Which of 11 crystals of space group P4/nmm that contain bromine has a volume per atom of 33.4 Å³, within 0.6 Å³? The volume per atom is calculated with PET-OMat-S in UPET, one candidate at a time.

The mean atomic mass of each candidate is already known:

```
candidate	mean atomic mass (u)
SrHBr	56.2
ZrBrCl	68.9
CdIBr	106.4
SrIBr	98.1
TiBrCl	54.4
CsLiBr2	74.9
CsLiBrCl	63.8
PrBrO	78.9
PbIBr	138.0
CrBrCl	55.8
HfBrCl	97.9
```

Among crystals of space group P4/nmm that contain bromine, a higher mean atomic mass has mostly gone with a larger volume per atom in earlier results, and the search uses this as a guide.

First comes PrBrO. Its volume per atom is 24.2 Å³. This is too low, so the next candidate has a higher mean atomic mass: CdIBr, at 106.4 u. It gives 33.3 Å³. Its result meets the target of 33.4 Å³ within the tolerance, and the search among the crystals ends.